Which of 9 films with (010) faces had an electron affinity of 4.1 eV, within 0.1 eV? We calculated one candidate after another with HSE06@PBE in GPAW. The structures had been relaxed beforehand with PBEsol.

Earlier calculations had given the band gap for every candidate, as listed below.

```
candidate        crystal structure    film  band gap (eV)
AlGaIn2As4(010)                 Cm  10.4 Å          1.404
Ga3InAs2P2(010)                 Cm   4.0 Å          2.321
Si2CN4(010)                 P2_1/m   4.1 Å          2.004
Li5BrCl4(010)                 Immm   7.7 Å          5.890
SnPb2TeSe2(010)               Imm2  12.4 Å          0.958
AlGa3As2P2(010)                 Cm   9.8 Å          1.477
Zn2CdHgS4(010)                  Cm   5.9 Å          3.022
Ag3SnP7(010)                P2_1/m  16.5 Å          0.612
Al3InN4(010)                    Cm   8.0 Å          2.818
```

For films with (010) faces, a larger band gap had mostly come with a smaller electron affinity in earlier results, so the search followed that trend.

1. We started with Ag3SnP7(010), which gave 4.8 eV.
2. Too high: the next choice was AlGa3As2P2(010), whose band gap was larger at 1.477 eV. The result was 4.1 eV.

With this result the crystal was identified, and the search was complete.